**Finding the biaxial strain in the (0001) plane that gives Ag3SbS3 (R3c) a chosen mean nearest-neighbour distance**

We seek the biaxial strain in the (0001) plane at which Ag3SbS3 (R3c) has a mean nearest-neighbour distance of 2.4029 Å, to within 0.0006 Å, and we use LDA in VASP to find it. The setting must come from the list -2.4, -1.2, 0, +1.2 and +2.4 %, as these are the only values at which a run is possible.

We start the search at +2.4 %, which gives 2.4114 Å. So far the value is too high. Given that stretching a crystal usually moves its atoms apart, the search turns to +1.2 %, where the calculation yields 2.4059 Å. Drawing a straight line through the last two results, we expect the target at about +0.5 %. The nearest setting we can use is 0 %, which yields 2.4026 Å. This meets the target 2.4029 Å within the tolerance and ends the search after three runs.